# Finding the share of Sr replaced by Ba that gives NaSrP (P-62m) a chosen mean nearest-neighbour distance

Calculations with PBEsol in the unnamed plane-wave code are used to find the share of Sr replaced by Ba at which the mean nearest-neighbour distance of NaSrP (P-62m) comes to 2.996 Å, within 0.004 Å. Runs are possible at 0, 33.3, 66.7 and 100 %, and not at any setting in between.

The result of the first run, at 0 %, is 2.987 Å. The first run used a setting at one end of the available range, and its result was too low. Only settings on one side of it remain, so the next run uses 33.3 %, which gives 2.996 Å. The result lies within the tolerance, and the search stops here.